Searching among crystals that contain strontium for a given formation energy

Among 11 crystals that contain strontium, we look for one whose formation energy comes to -0.76 eV/atom, allowing 0.10 eV/atom. The formation energy is obtained with PBEsol in VASP, candidate by candidate.

Earlier calculations give the volume per atom of each candidate, as listed in the following table.

| candidate | volume per atom (Å³) |
|---|---|
| Sr2ZrSnO6 (P4mm) | 13.8 |
| SrCaHg4Bi4 (P2/m) | 27.6 |
| NaSrP (P-62m) | 24.7 |
| Sr4GeTe4Se (R3m) | 32.9 |
| Sr3ZrTi2O9 (P-3m1) | 12.6 |
| BaSrO4 (C2/m) | 19.1 |
| Sr2NiWO6 (Fm-3m) | 12.1 |
| SrTaSi2Sn2 (Amm2) | 22.5 |
| SrAlSn (P6_3/mmc) | 27.7 |
| SrGa2 (P6/mmm) | 25.0 |
| SrSO3 (P2_1/m) | 13.9 |

Within crystals that contain strontium, earlier results show the formation energy mostly rising as the volume per atom does, so that a larger volume per atom points to a higher formation energy. This guides the selection.

Calculated first, SrGa2 has a formation energy of -0.52 eV/atom.

Being too high, the value points to a smaller volume per atom. Accordingly, NaSrP (24.7 Å³) is calculated next, giving -0.81 eV/atom.

Since this falls within the tolerance, the search is complete and this crystal is the answer.